To find the strain along [111] under uniaxial stress at which NaLiS (half-Heusler) has a volume per atom of 19.69 Å³ (within 0.01 Å³), I ran a series of rSCAN calculations with GPAW 26.7.0. Keep in mind that the available settings are limited to 0, +0.8, +1.6 and +2.4 %.

At 0 %, the first result is 19.65 Å³.

At this point the result is too low. We know that stretching a crystal usually gives it more volume, so the search moves to +1.6 %, and that run gives 19.73 Å³.

From a straight line through the last two runs, the target should be met at around +0.80 %. The closest setting is +0.8 %, and it gives 19.70 Å³.

That is within the tolerance of the target, so the search stops here.